# Finding the thickness of a film with (010) faces that gives SiC (Cm) a set surface energy

Goal: a surface energy of 1.29 J/m² ± 0.01 J/m² for SiC (Cm), by varying the thickness of a film with (010) faces. Calculations: PBE, Quantum ESPRESSO. Runs can be made at 4.2, 5.6, 7 and 8.4 Å only.

Start at 8.4 Å, which gives 1.20 J/m². Since the first run, at an end setting, already gave a value that is too low, only one side is left. Next: 5.6 Å, giving 1.37 J/m². The results at 5.6 Å and 8.4 Å bracket the target, so 7 Å is tried next: 1.29 J/m². The target of 1.29 J/m² is met within the tolerance, and the search stops here.

The table lists every run above in order of execution.

```json
[
  {"thickness (Å)": 8.4, "surface energy (J/m²)": 1.20},
  {"thickness (Å)": 5.6, "surface energy (J/m²)": 1.37},
  {"thickness (Å)": 7, "surface energy (J/m²)": 1.29}
]
```